The task is to find, among 8 crystals that contain oxygen, a crystal whose band gap is 2.587 eV to within 0.030 eV. Each candidate is calculated separately using VASP 6.6.1 with r2SCAN.

Here are the known values of the formation energy for the candidates, taken from earlier calculations.

| candidate | structure | formation energy (eV/atom) |
|---|---|---|
| NaSrHfNbO6 | F-43m | −3.2539 |
| ZrSiO4 | P2_1/c | −3.1821 |
| Ba2TiSnO6 | Pmm2 | −2.9761 |
| SrSc2B2O7 | R32 | −3.1963 |
| Ba3Sn2O7 | I4/mmm | −2.6189 |
| TiCoO3 | R-3 | −2.5168 |
| MgZnO2 | Cmmm | −2.2666 |
| LiZrTiBiO6 | Cm | −2.6782 |

Earlier results for crystals that contain oxygen indicate that the band gap tends to be smaller when the formation energy is higher, so I chose candidates with this in mind.

I started with LiZrTiBiO6. Its band gap comes out as 3.223 eV. Since the result is too high, I moved to TiCoO3, whose formation energy is higher at −2.5168 eV/atom. The result is 1.035 eV. From a linear estimate over the last two runs, the formation energy should be about −2.6313 eV/atom. The closest remaining candidate is Ba3Sn2O7 at −2.6189 eV/atom, which gives 2.557 eV. This crystal is the one that matches the target of 2.587 eV, so the search is complete.